**GaN (wurtzite): finding the pressure that gives the wanted minimum direct gap**

To find the pressure at which the minimum direct gap of GaN (wurtzite) comes to 1.96 eV, give or take 0.02 eV, I did a series of PBE runs in FLEUR MaX-R8.1. Before these calculations, the structures had been relaxed with PBEsol. I have 0, 3, 6, 9 and 12 GPa to choose from when setting up runs, and nothing in between.

First run: 9 GPa, result 2.23 eV. Since the result is too high and I could not yet tell which way to move, I tried 12 GPa: 2.32 eV. By a straight line through the two latest results the target lies at about 0.0 GPa. At 0 GPa, the closest available, I get 1.95 eV. This meets the target of 1.96 eV within the tolerance, and I stopped after three runs.